This part of the data set records a search for the biaxial strain in the (001) plane that brings the volume per atom of SiGe2Sn3 (Imm2) to 29.1 Å³, to within 0.1 Å³, using calculations with PBE in VASP. Calculations in this data set can be run only at -2, -1, 0, +1 and +2 %, and no intermediate settings are available.

The first run, at 0 %, gives 29.4 Å³. The value so far was too high, and since stretching a crystal usually gives it more volume, the search moved to −2 %, which gave 28.7 Å³. A straight line through the last two runs reaches the target at about −0.9 %. The nearest available setting is −1 %, and the run there gives 29.1 Å³. The result falls within the tolerance around the target 29.1 Å³, which ended the search after three runs.